The share of Zr replaced by V at which the volume per atom of ZrWSi (P-62m) reaches 14.773 Å³ within 0.100 Å³ is sought. It is determined by PBEsol calculations with VASP. Only 0, 33.3, 66.7 and 100 % are supported as settings for new runs.

At 100 %, a value of 13.876 Å³ is obtained. A result below the target was obtained at the very first setting, which lay at one end of the range. Only one direction was therefore left open, and 66.7 % was run next, giving 14.758 Å³. Since the target is reached within the tolerance, the search is complete.